On the pressure required for a given maximum zone-centre phonon frequency without LO shift in TaS2 (CdI2 type)

At which pressure does the maximum zone-centre phonon frequency without LO shift of TaS2 (CdI2 type) reach 392.03 cm⁻¹, within 1.00 cm⁻¹? This was determined by LDA calculations in SIESTA. Calculations are available only at 0, 2, 4 and 8 GPa.

Starting at 0 GPa, the calculation returns 383.61 cm⁻¹.
With the first run at the outermost setting and its value too low, only settings on the opposite side are left to consider. The next run, at 4 GPa, gives 399.61 cm⁻¹.
According to a straight line through the last two values, the target should be met at roughly 2.1 GPa. The run at 2 GPa, the nearest setting available, gives 391.85 cm⁻¹.
This agrees with the target of 392.03 cm⁻¹ within the tolerance, and the search ends after three runs.